To find the biaxial strain in the (001) plane that brings the strain normal to the plane of SrPSe3 (P2_1/c) to −0.71 % within 0.10 %, runs with PET-MAD-S 1.6 in UPET are made at several settings. Runs could be performed at -1.5, -0.75, +0.75 and +1.5 % and at no other settings.

A first calculation at −0.75 % gives 0.72 %. The value so far was too high. Since a crystal that is stretched in a plane usually gets thinner across it, the next run moved to +0.75 %, which gave −0.73 %. Since this is within the tolerance of the target value, the search was complete after two runs. By interpolation, the value would be exactly −0.71 % at about +0.729 %.